Candidates: 12 films that contain tin. Target surface energy: 0.802 J/m², within 0.040 J/m². Method: MACE-MPA-0 in MACE 0.3.16, one candidate at a time. Known values of the mean nearest-neighbour distance, from earlier calculations, are as follows:

```
candidate       crystal structure    film  mean nearest-neighbour distance (Å)
Sn4PbSe5(100)              I4/mmm   6.5 Å                               2.8733
AuSn4(001)                   Ccce   9.7 Å                               2.8174
ZnSn2O5(001)                 Cmcm   5.2 Å                               1.9932
Cu2AgSn(010)               P2_1/m   8.9 Å                               2.6807
SnSb(100)                   I-4m2   5.9 Å                               3.0791
Li2SnN2(10-11)              P-3m1   5.0 Å                               2.1076
Cd2SnO4(010)                 Pbam  10.1 Å                               2.1361
CuAuSn8(010)                 C222  11.7 Å                               2.7909
SnAs(001)               rock salt  14.3 Å                               2.8205
GeSn2N4(010)               P2_1/m   8.3 Å                               1.9141
SnPbTeS(11-20)                R3m   4.4 Å                               2.7547
HfSnS4(010)                    Pc  18.9 Å                               2.5220
```

Among films that contain tin, a larger mean nearest-neighbour distance mostly goes with a lower surface energy. Earlier results show this. The choice of candidate follows it.

Candidate one is HfSnS4(010). Result: 0.293 J/m². This undershoots. The search turns to Li2SnN2(10-11), whose mean nearest-neighbour distance is smaller at 2.1076 Å. The result is 0.776 J/m². This crystal fits the requirement. No further candidates are needed.